Among 12 magnesium-doped crystals that contain arsenic, the task is to identify a crystal whose maximum gap near the Fermi level equals 0.66 eV within 0.05 eV. Each candidate in turn is calculated with PBE in VASP 6.6.1. The change in volume per atom of each candidate, known from earlier calculations, is listed in the table below.

| candidate | crystal structure | defect | change in volume (%) |
|---|---|---|---|
| Al2SbAs | R3m | Mg-doped, cell of 28 atoms | 0.6 |
| Al4GaSb2As3 | R3m | Mg-doped, cell of 30 atoms | 0.7 |
| Al7As4P3 | C2 | Mg-doped, cell of 28 atoms | 1.2 |
| AlAs | zinc blende | Mg-doped, cell of 32 atoms | 1.0 |
| Cu3AsS4 | Pmn2_1 | Mg-doped, cell of 32 atoms | 2.5 |
| Al4Sb2AsP | P-42m | Mg-doped, cell of 32 atoms | 0.6 |
| Al7As5P2 | R3m | Mg-doped, cell of 42 atoms | 0.8 |
| GaAlAs2 | Cm | Mg-doped, cell of 24 atoms | 1.3 |
| AlInSbAs | R3m | Mg-doped, cell of 28 atoms | -0.9 |
| Al3As2P | Cm | Mg-doped, cell of 36 atoms | 0.9 |
| Al3InAs4 | P-43m | Mg-doped, cell of 32 atoms | 1.0 |
| GaInAsP | R3m | Mg-doped, cell of 28 atoms | -0.5 |

Among magnesium-doped crystals that contain arsenic, earlier results show that those with a larger change in volume per atom mostly also have a larger maximum gap near the Fermi level. This trend guided the choice of candidates. The first calculation is made for Mg-doped AlInSbAs and gives 0.21 eV. Since the result lies below the target, the next candidate should have a larger change in volume per atom. This is Mg-doped GaInAsP, with -0.5 %, and its calculation gives 0.23 eV. As this is below the target, the next candidate is Mg-doped Al2SbAs, whose change in volume per atom of 0.6 % is larger. Its calculation yields 0.63 eV. With this result the search is complete: this crystal is the one that was looked for, and it took three runs to find it.